Here it is shown how one of 8 crystals of three elements can be found with a shear modulus within 3.0 GPa of 80.4 GPa. Each calculation is made with PET-OMat-S in UPET and covers a single candidate.

The table below gives the volume per atom for each candidate, as obtained in earlier calculations.

| candidate | structure | volume per atom (Å³) |
|---|---|---|
| MnCoNi6 | Pmm2 | 11.05 |
| FeRuSb4 | P2_12_12 | 20.99 |
| CdHgS2 | P3m1 | 26.59 |
| NbZnNi2 | P4/mmm | 13.23 |
| Hf4VN3 | P6_3/mmc | 13.60 |
| Rb3Ag3As2 | R-3m | 31.77 |
| YPtBi | half-Heusler | 25.59 |
| Fe2CoNi5 | Pmmm | 11.00 |

In earlier results for crystals of three elements, crystals with a larger volume per atom mostly showed a lower shear modulus. Candidates are therefore picked with this trend in mind.

1. The calculation is first made for CdHgS2, giving 16.4 GPa.
2. A smaller volume per atom should bring the value up, so Fe2CoNi5 is chosen, with 11.00 Å³. Its result is 95.3 GPa.
3. By a linear estimate through the last two points, a volume per atom of about 13.94 Å³ would be needed. Of the candidates not yet calculated, Hf4VN3 comes nearest, at 13.60 Å³, and its result is 82.0 GPa.

The target, 80.4 GPa, is met within the tolerance, so the search ends with this crystal after three runs.